Question: what biaxial strain in the (100) plane gives NbCr2WN2 (P4/nmm) a volume per atom of 10.74 Å³, within 0.02 Å³? The runs below use r2SCAN as implemented in the unnamed plane-wave code. The settings I can compute are limited to -1.5, -0.75, 0, +0.75 and +1.5 %.

The first run, at 0 %, gives 10.84 Å³. The value so far is too high. Since stretching a crystal usually gives it more volume, I moved to -0.75 %, which gives 10.74 Å³. -0.75 % gives 10.74 Å³, which is close enough to 10.74 Å³. That completes the search in two runs.